## A maximum zone-centre phonon frequency without LO shift target and a screen of crystals that contain cadmium

Here the task is to pick, out of 13 crystals that contain cadmium, one whose maximum zone-centre phonon frequency without LO shift is 179 cm⁻¹, within 9 cm⁻¹. Each candidate is run separately with PBE in VASP. From earlier calculations, the mean nearest-neighbour distance of each candidate is already known:

\begin{tabular}{lr}
\hline
candidate & mean nearest-neighbour distance (Å) \\
\hline
BaCdF4 (P4/mmm) & 2.483 \\
MgCd2S3 (I-4m2) & 2.518 \\
CdAu3 (Cu3Au type) & 2.973 \\
CdHgPCl (Pmm2) & 2.538 \\
MnCdS2 (P3m1) & 2.458 \\
Zn4CdTe2S3 (R3m) & 2.433 \\
Zr2Cd (I4/mmm) & 3.092 \\
CdHClO (P6\_3mc) & 1.752 \\
Cs2CdHgCl6 (Fm-3m) & 2.892 \\
BaCdF4 (R-3m) & 2.433 \\
MgZn2CdS4 (Pm) & 2.394 \\
MnCdTe2 (P-3m1) & 2.958 \\
SrCd (CsCl type) & 3.526 \\
\hline
\end{tabular}

Among crystals that contain cadmium, a larger mean nearest-neighbour distance mostly goes with a lower maximum zone-centre phonon frequency without LO shift, at least in earlier results. That is a useful guide here.

Starting with MgCd2S3, the result is 337 cm⁻¹. With the last result too high, CdHgPCl follows (mean nearest-neighbour distance 2.538 Å, which is larger), and it gives 362 cm⁻¹. Against expectation, CdHgPCl lands further from the target, which shows that mean nearest-neighbour distance isn't the only factor. Since the result is above the target, I picked Cs2CdHgCl6, with a larger mean nearest-neighbour distance of 2.892 Å, and got 256 cm⁻¹. The last two results, joined by a straight line, reach the target at a mean nearest-neighbour distance of about 3.149 Å. So next is Zr2Cd, with 3.092 Å, giving 176 cm⁻¹. Close enough: this is the crystal that was wanted.